**A target surface energy among films that contain indium**

Among 13 films that contain indium, we looked for one with a surface energy of 1.03 J/m², allowing 0.05 J/m², and evaluated the candidates one by one with SevenNet-l3i5 in SevenNet 0.13.0. The mean nearest-neighbour distance of every candidate is available from earlier calculations and is collected here.

| candidate | crystal structure | film | mean nearest-neighbour distance (Å) |
|---|---|---|---|
| AlInBSb3(010) | Cm | 6.2 Å | 2.39 |
| In2SbP(11-20) | R-3m | 6.0 Å | 2.73 |
| Sc4InN5(010) | Immm | 4.5 Å | 2.17 |
| InAs(110) | zinc blende | 6.5 Å | 2.68 |
| GaIn2As2N(100) | Imm2 | 7.8 Å | 2.18 |
| AlIn3P4(010) | Cm | 10.3 Å | 2.47 |
| In5BiSb4(11-20) | R3m | 4.6 Å | 2.85 |
| In2CO(11-20) | P3m1 | 5.5 Å | 2.14 |
| Al2GaInN4(11-20) | P3m1 | 6.5 Å | 1.89 |
| InAu3O2(0001) | R-3m | 10.1 Å | 2.09 |
| YGaIn2N4(010) | Cm | 7.1 Å | 2.03 |
| In2Ni(101) | I4/mcm | 8.4 Å | 2.62 |
| Sc2Al2InN5(100) | C2/m | 8.8 Å | 2.02 |

Among films that contain indium, a larger mean nearest-neighbour distance has mostly gone with a lower surface energy in earlier results, and this guides which candidate to try. The first candidate is InAu3O2(0001), whose surface energy comes out as 0.14 J/m². The result is under the target, so the next choice was Al2GaInN4(11-20), with its smaller mean nearest-neighbour distance of 1.89 Å. It gives 1.47 J/m². Joining the last two results by a straight line suggests a mean nearest-neighbour distance of roughly 1.96 Å. The closest remaining candidate is Sc2Al2InN5(100), at 2.02 Å, which yields 2.09 J/m². Against the rule of thumb, Sc2Al2InN5(100) took the value further from the target, which shows that the mean nearest-neighbour distance alone does not decide the outcome. The search went on. Since the result is too high, we chose YGaIn2N4(010), whose mean nearest-neighbour distance is larger at 2.03 Å, and obtained 1.01 J/m². That is close enough to the target, 1.03 J/m², and the search ends with this crystal after four runs.